Finding the biaxial strain in the (001) plane that gives Si2Pb (C2/m) the wanted mean nearest-neighbour distance

The task is to find the biaxial strain in the (001) plane that brings the mean nearest-neighbour distance of Si2Pb (C2/m) to 2.468 Å, within 0.002 Å, using PBE in Quantum ESPRESSO. Before guessing, remember that the setting can only be -1.6, -0.8, 0, +0.8 and +1.6 %, because those are the runs we are able to do.

First we try +0.8 %, which gives 2.476 Å. Here is the reasoning. The value is too high, and stretching a crystal usually moves its atoms apart. Following that, we pick -0.8 % and get 2.460 Å.

A linear estimate from the last two runs points to about 0.00 %. Taking the nearest available setting, 0 %, we get 2.468 Å. That is within the tolerance, so we stop.